## Which biaxial strain in the (100) plane gives MgCd2Te2S (Imm2) the required minimum direct gap

We search for the biaxial strain in the (100) plane that brings the minimum direct gap of MgCd2Te2S (Imm2) to 0.688 eV within 0.020 eV, using PBE in Quantum ESPRESSO 7.5. The setup permits calculations at 0, +1, +2 and +3 % and at no other settings.

The search begins at +2 %, which gives 0.637 eV. That is too low, and one run does not show which way to go, so the second run uses +3 %. It gives 0.525 eV. That moves away from the target, so we switch to +1 % on the other side and get 0.748 eV. No setting meets the tolerance. The target of 0.688 eV lies between the results for the neighbouring settings +1 % and +2 %, but neither result comes close enough. The nearer one is +2 %, with 0.637 eV, and a straight line between the two results reaches the target at about +1.5 %.